Among 16 crystals that contain nitrogen, we want the one whose effective hole mass lies within 0.08 mₑ of 2.39 mₑ. We calculate the effective hole mass for one candidate at a time with LDA, using GPAW. Structural relaxation was done separately, with PBEsol, ahead of the calculations reported here. Previous calculations provide the minimum direct gap for every candidate:

| candidate | structure | minimum direct gap (eV) |
|---|---|---|
| GaN | wurtzite | 2.09 |
| RbTiCuN2 | P-4m2 | 1.22 |
| HfSiGe4N8 | R3m | 1.93 |
| YAl4Ga3N8 | Pm | 2.69 |
| AlGaB2N4 | Amm2 | 3.17 |
| AlGa5N6 | Cm | 2.25 |
| MgMoN2 | P6_3/mmc | 1.61 |
| Ga5In3N8 | Pm | 0.86 |
| AgCNO | R3m | 1.60 |
| B2PN | P-4m2 | 0.38 |
| NaCNO | R3m | 4.36 |
| YAl2Ga4InN8 | Pm | 1.55 |
| ZnSiN2 | P3m1 | 0.85 |
| ScAlN2 | P-4m2 | 2.81 |
| ZrSiGe4N8 | R3m | 1.86 |
| Ca2TiGeN4 | I-4 | 2.89 |

In earlier results for crystals that contain nitrogen, candidates with a larger minimum direct gap mostly showed a larger effective hole mass. That trend guides the selection here. Starting with MgMoN2, we obtain 0.41 mₑ. The result falls short, so we pick NaCNO, with a larger minimum direct gap of 4.36 eV. Its result is 2.38 mₑ. This crystal falls within the tolerance of the target, so the search ends with it.